# Which share of Sr replaced by Ca gives Sr2InPd2 (C2/c) the wanted formation energy

I looked for the share of Sr replaced by Ca that brings the formation energy of Sr2InPd2 (C2/c) to -0.754 eV/atom, within 0.003 eV/atom, using r2SCAN in GPAW and trying one setting after another. I should add that I can only run the calculations at 0, 25, 50, 75 and 100 % and at nothing in between.

At 100 %, the first calculation came out at -0.774 eV/atom.

With the first run at the very end of the range and its value too low, there was just one direction left to go. 75 % came next and gave -0.755 eV/atom. Since this lies within the tolerance, the search was complete after two runs.